The search covers 9 crystals with the rock-salt structure. The goal is a lattice parameter a within 0.0500 Å of 5.8979 Å, computed with revPBE in the unnamed plane-wave code for one candidate after another.

Known values of mean atomic mass for all candidates:

```
candidate  mean atomic mass (u)
BaO                       76.66
CuS                       47.80
LaP                       84.94
MgO                       20.15
SnS                       75.38
SnSb                     120.23
CaO                       28.04
SrO                       51.81
LaS                       85.48
```

Among crystals with the rock-salt structure, a higher mean atomic mass has mostly gone with a larger lattice parameter a in earlier results, and the search uses this.

The search starts with CaO, which yields 4.8745 Å. To raise the value, the next choice has a higher mean atomic mass: BaO, with 76.66 u, giving 5.6232 Å. A linear estimate from the last two results places the target near a mean atomic mass of 94.50 u. The closest candidate left is LaS, at 85.48 u, which yields 5.9184 Å. This crystal is the one that was looked for, so the search ends after three runs.